Using MACE-MPA-0 in MACE, I calculate the surface energy of 13 films with (11-20) faces one by one until one comes to 0.847 J/m², within 0.090 J/m². Here is the mean nearest-neighbour distance of each candidate, as known from previous calculations.

| candidate | crystal structure | film | mean nearest-neighbour distance (Å) |
|---|---|---|---|
| ZrNbN2(11-20) | P-6m2 | 4.6 Å | 2.109 |
| Si2GeC(11-20) | P3m1 | 5.2 Å | 2.019 |
| AlGaInAs3(11-20) | P3m1 | 4.2 Å | 2.468 |
| La2AgIrSb2(11-20) | R3m | 4.7 Å | 2.712 |
| MgZnCdTe3(11-20) | P3m1 | 4.5 Å | 2.688 |
| AlCuO2(11-20) | P6_3/mmc | 7.1 Å | 1.843 |
| NiS(11-20) | R3m | 9.4 Å | 2.176 |
| NaBiS2(11-20) | R-3m | 8.0 Å | 2.645 |
| TiTaWC3(11-20) | P3m1 | 7.7 Å | 2.104 |
| B2PN(11-20) | R3m | 4.4 Å | 1.613 |
| HfTiN2(11-20) | P-6m2 | 9.1 Å | 2.101 |
| AlNi(11-20) | R-3m | 5.5 Å | 2.432 |
| MgBeHgS3(11-20) | P3m1 | 7.7 Å | 2.259 |

To pick candidates, I rely on what earlier results show for films with (11-20) faces: those with a larger mean nearest-neighbour distance mostly have a lower surface energy. I begin the search with NaBiS2(11-20) and obtain 0.364 J/m². The result is below the target. I therefore choose AlGaInAs3(11-20), with a smaller mean nearest-neighbour distance of 2.468 Å, and get 0.476 J/m². A straight line through the last two results puts the target at a mean nearest-neighbour distance of about 1.882 Å. Of the candidates left, AlCuO2(11-20) comes nearest (1.843 Å), and it gives 1.289 J/m². By a straight line through the two latest results, the target should lie at a mean nearest-neighbour distance near 2.183 Å. The remaining crystal closest to this is NiS(11-20) (2.176 Å). Its result is 0.500 J/m². From a linear estimate through the last two results, I expect the target near a mean nearest-neighbour distance of 2.030 Å. The closest remaining candidate is Si2GeC(11-20), at 2.019 Å. It yields 0.834 J/m². This is the crystal I was after, which ends the search.